## Finding the biaxial strain in the (100) plane at which Mg4Si2GeSnO12 (P1) reaches a set band gap

Problem: at which biaxial strain in the (100) plane does the band gap of Mg4Si2GeSnO12 (P1) reach 2.925 eV, within 0.010 eV? Calculations with PBEsol in VASP answer this. The setting must be one of -1, 0, +1 and +2 %, as no other runs are possible.

The first run, at 0 %, gives 2.827 eV.
Since the value is too low and a single run gives no direction, a second run follows at +1 %, with 2.760 eV.
Drawing a straight line through the last two results puts the target at about −1.5 %, so −1 % is run next and gives 2.923 eV.
This is within the tolerance, so the search ends here.